Finding the biaxial strain in the (0001) plane at which Zn2SiSnO6 (R3) reaches a target band gap

Which biaxial strain in the (0001) plane gives Zn2SiSnO6 (R3) a band gap of 2.131 eV, allowing 0.030 eV? The answer comes from calculations with PBEsol, run in GPAW. Runs can only be done at -1.2, 0, +1.2 and +2.4 %. Nothing in between is available.

The search begins at 0 %, with a result of 2.321 eV. The first value lies above the target. Which way to move is not yet known, so a second run follows at −1.2 %, with 2.490 eV. From a linear estimate through the last two points, the target lies near +1.3 %. The closest available setting, +1.2 %, yields 2.142 eV. This meets the target: at +1.2 %, the value is 2.142 eV.